The 13 crystals of four elements considered here are calculated one at a time with MACE-MPA-0 in MACE 0.3.16, until one gives an elastic constant C11 of 147.3 GPa within 10.0 GPa.

Earlier calculations give the volume per atom of every candidate, as set out in the following table.

| candidate | volume per atom (Å³) |
|---|---|
| ScPb2AsO6 (P4/mmm) | 13.1 |
| AlGaAg2O4 (R-3m) | 12.0 |
| SiPbB2O6 (R-3) | 10.6 |
| CaIn2SbP (P6_3mc) | 29.2 |
| LaHf2TaO8 (I-4) | 12.6 |
| LiGaAsI (R3m) | 27.6 |
| AlGaIn2Sb4 (R3m) | 32.9 |
| MgZn3Cd2O6 (P3m1) | 13.8 |
| KLi2PS4 (I-42m) | 21.9 |
| AlGa3Ag4O8 (P-3m1) | 12.3 |
| K2TaSbO6 (P4/mmm) | 13.1 |
| Li2ZnSnS4 (I-4) | 21.8 |
| GaIn2Cu3O6 (P-3m1) | 13.4 |

For crystals of four elements, earlier calculations indicate that the elastic constant C11 is mostly lower where the volume per atom is larger. The selection of candidates follows this trend. The first calculation, for GaIn2Cu3O6, yields 167.2 GPa. With the result above the target, MgZn3Cd2O6 follows, having a volume per atom of 13.8 Å³, which is larger. Its result is 143.9 GPa. As the value meets the target of 147.3 GPa within the tolerance, the search ends with this crystal.